Tuning the minimum direct gap of BSbO4 (I-4) by thickness of a film with (100) faces

The target is a minimum direct gap of 3.2 eV for BSbO4 (I-4), with an accepted deviation of 0.1 eV. The required thickness of a film with (100) faces is found from a series of LDA calculations in GPAW. These calculations were performed on structures that had already been relaxed at the r2SCAN level. Calculations can be performed only at 4.8, 7.2, 9.6 and 12 Å.

Starting at 9.6 Å, the first result is 2.5 eV. With the value too low and the direction unknown, the next run is placed at 4.8 Å, where 3.2 eV is found. This result is accepted as within the tolerance, and the search is concluded.